This section searches 12 crystals that contain phosphorus for one with a band gap of 1.977 eV to within 0.080 eV, calculating the band gap of each candidate in turn with OFR2 in VASP.

Values of the volume per atom from earlier calculations are given for each candidate in the table below.

| candidate | structure | volume per atom (Å³) |
|---|---|---|
| Ti3PO2 | P-3m1 | 11.36 |
| NaMg4As2P | P4/mmm | 22.78 |
| ScCdPS | R3m | 25.17 |
| AlCdPS | R3m | 22.23 |
| RbMg4As2P | P4/mmm | 24.60 |
| Al3BP2N2 | P-4m2 | 12.90 |
| AlP | NiAs type | 15.98 |
| Ga3BP2N2 | P-4m2 | 13.40 |
| CdSiP2 | I-42d | 21.05 |
| Al3InP4 | Amm2 | 21.54 |
| In3BP2N2 | P-4m2 | 16.71 |
| Mo2AsP | Pmm2 | 15.19 |

Earlier results for crystals that contain phosphorus show that those with a larger volume per atom mostly have a larger band gap. This guides the choice of candidates. Al3InP4 is taken first. Result: 1.464 eV. Below target, so the next choice is RbMg4As2P, with a larger volume per atom of 24.60 Å³. It yields 1.360 eV. With RbMg4As2P the result moved away from the target. The dependence on volume per atom is only approximate, and further candidates are tried. Since the result falls short of the target, the search turns to ScCdPS, whose volume per atom is larger, at 25.17 Å³. Its result is 1.982 eV. This is within the tolerance of the target, so this crystal is the one sought.